Tuning the volume per atom of InAuSn3 (Cc) by biaxial strain in the (100) plane

To find the biaxial strain in the (100) plane that brings the volume per atom of InAuSn3 (Cc) to 27.386 Å³ (within 0.020 Å³), a series of revPBE calculations was run in SIESTA. Only the following settings can be checked: -0.5, 0, +0.5 and +1 %.

At 0 %, the starting point, the result is 27.247 Å³.

Current result: too low. It is known that stretching a crystal usually gives it more volume. That points to +0.5 %, which gives 27.379 Å³. This lies within tolerance of the target of 27.386 Å³, and the search ends after two runs.